Among 8 crystals that contain ruthenium, the search looks for one with a mean nearest-neighbour distance of 2.057 Å (within 0.020 Å). Each candidate is calculated separately with PBEsol in VASP 6.6.1.

For every candidate, the mean atomic mass is already known. It is given in the following table.

| candidate | structure | mean atomic mass (u) |
|---|---|---|
| Ru6W | I4/mmm | 112.89 |
| Ca2RuBiO6 | Fm-3m | 48.62 |
| LiZn2Ru | Heusler | 59.69 |
| Hf3Ru3BiAs2 | P3 | 133.06 |
| Sr2ScRuO6 | C2/m | 41.73 |
| RuMo3Si8 | Cmmm | 51.13 |
| GaCuRu | I4mm | 78.11 |
| AlNiCuRu | P4mm | 62.57 |

Earlier results for crystals that contain ruthenium show that those with a higher mean atomic mass mostly have a larger mean nearest-neighbour distance. This guides the choice of candidates.

The search begins with AlNiCuRu, which gives 2.479 Å. That is above the target. The next candidate therefore has a lower mean atomic mass: Sr2ScRuO6, at 41.73 u, which gives 2.070 Å. This crystal fits the search, and no further candidates are needed.